The target is a minimum direct gap of 1.88 eV for BiIO (single layer), within 0.02 eV. The setting to vary is strain along a shortest lattice vector under uniaxial stress. Each run uses LDA in Quantum ESPRESSO. The settings at which a calculation may be performed are restricted to 0, +1, +2 and +3 %.

Start at 0 %. The result is 1.99 eV. The first value was too high. It came from a setting at the end of the range. Every other setting lies on the same side. We try +2 % and get 1.78 eV. A linear estimate from the last two runs points to about +1.0 %. The run at +1 % is the nearest possible. Its value is 1.88 eV. The target is met within the tolerance. That ends the search after three runs.